Among 15 crystals that contain tellurium, which one has a band gap of 0.328 eV, to within 0.080 eV? Candidates are calculated one after the other with PBEsol in Quantum ESPRESSO.

The known values of mean atomic mass for the candidates are given below.

```json
[
  {"candidate": "Mg2HgTe2Se", "structure": "P3m1", "mean atomic mass (u)": 97.2},
  {"candidate": "Zn3Hg2Te5", "structure": "I-4m2", "mean atomic mass (u)": 123.5},
  {"candidate": "Cd6TeSe3S2", "structure": "Cm", "mean atomic mass (u)": 91.9},
  {"candidate": "CaY2Te4", "structure": "P2/m", "mean atomic mass (u)": 104.0},
  {"candidate": "Mg2TeSe", "structure": "Cm", "mean atomic mass (u)": 63.8},
  {"candidate": "Ga3CuP2Te2", "structure": "P-4m2", "mean atomic mass (u)": 73.7},
  {"candidate": "GeTeO4", "structure": "Cmmm", "mean atomic mass (u)": 44.0},
  {"candidate": "MgMnTe2", "structure": "P3m1", "mean atomic mass (u)": 83.6},
  {"candidate": "Cd4HgTe3Se2", "structure": "R3m", "mean atomic mass (u)": 119.1},
  {"candidate": "Mg4TeSe3", "structure": "P-43m", "mean atomic mass (u)": 57.7},
  {"candidate": "Cd4TeSe3", "structure": "P6_3mc", "mean atomic mass (u)": 101.8},
  {"candidate": "PtTe", "structure": "P4_2/mmc", "mean atomic mass (u)": 161.3},
  {"candidate": "Cd5Te2SeS2", "structure": "R3m", "mean atomic mass (u)": 96.0},
  {"candidate": "Li2Ta2Te3O3", "structure": "R3", "mean atomic mass (u)": 80.7},
  {"candidate": "CaTeO4", "structure": "P6_222", "mean atomic mass (u)": 38.6}
]
```

Among crystals that contain tellurium, a higher mean atomic mass has mostly been found together with a smaller band gap in earlier results, and the search is directed accordingly. The search begins with Mg2TeSe. Its band gap is calculated to be 1.988 eV. Being above the target, this result points to a crystal with a higher mean atomic mass. Zn3Hg2Te5, whose mean atomic mass is 123.5 u, gives 0.190 eV. On a linear estimate from the last two results, the target corresponds to a mean atomic mass of about 118.9 u. The candidate nearest to this is Cd4HgTe3Se2, at 119.1 u, and the calculation gives 0.000 eV. The calculation for Cd4HgTe3Se2 moves the result away from the target. Since this contradicts the rule of thumb, the mean atomic mass cannot be the only relevant factor. The search proceeds with the remaining candidates. Since the result falls short of the target, the next candidate should have a lower mean atomic mass. CaY2Te4, at 104.0 u, is selected and yields 0.379 eV. The value agrees with the target of 0.328 eV within the tolerance, so this crystal is the one being looked for.